The aim was to find the pressure for which HfSn3S8 (P-4m2) has a volume per atom of 21.776 Å³, to a tolerance of 0.100 Å³. Calculations were carried out with r2SCAN+D3(BJ) in the unnamed plane-wave code. Runs are available at 0, 1.5, 3, 4.5 and 6 GPa and at no other settings.

At 0 GPa, the initial run gave a value of 22.446 Å³. The next setting, 1.5 GPa, was selected on physical grounds: the value so far was too high, and pressure lowers the volume per atom. This run gave 21.753 Å³. The result is within the tolerance, and no further runs were needed. In total the search took two runs.